**Finding a crystal with a target c-axis Drude plasma energy among crystals that contain yttrium**

The task is to find which of 10 crystals that contain yttrium reaches a c-axis Drude plasma energy of 3.210 eV ±0.100 eV. Candidates are run one by one with r2SCAN in the unnamed plane-wave code.

Earlier calculations give the volume per atom of each candidate:

```
candidate         volume per atom (Å³)
YZrN2 (R-3m)                    13.148
YC2 (I4/mmm)                    13.928
YOs2Si2 (I4/mmm)                16.682
Y3Mg2Al (P-3m1)                 26.000
YNi2P2 (I4/mmm)                 13.924
Y2Si (R-3m)                     30.189
YGa2 (P6/mmm)                   20.827
Y2B (R-3m)                      26.642
La2Y2O (P4/mmm)                 26.139
Y3Zn2Pd (P4/mmm)                22.161
```

The choice uses a trend from earlier results for crystals that contain yttrium: where the volume per atom is larger, the c-axis Drude plasma energy is mostly lower.

First candidate YZrN2, result 6.341 eV.

Too high. A larger volume per atom should help, so Y3Mg2Al (26.000 Å³) comes next and yields 3.111 eV.

This crystal fits, so the search stops.